We sought the biaxial strain in the (001) plane at which the density of BaCaNb2O6 (P4/mmm) reaches 6.226 g/cm³, within 0.020 g/cm³, using PBEsol calculations in VASP. No setting other than -4.5, -3, -1.5 and 0 % is accessible to the calculations.

The first run, at -1.5 %, gave 5.966 g/cm³. So far the result is too low. It is known that stretching a crystal usually lowers its density. The search therefore moves to -4.5 %. There the value is 6.238 g/cm³. This run, at -4.5 %, gave 6.238 g/cm³ and met the target. In total, the search took two runs.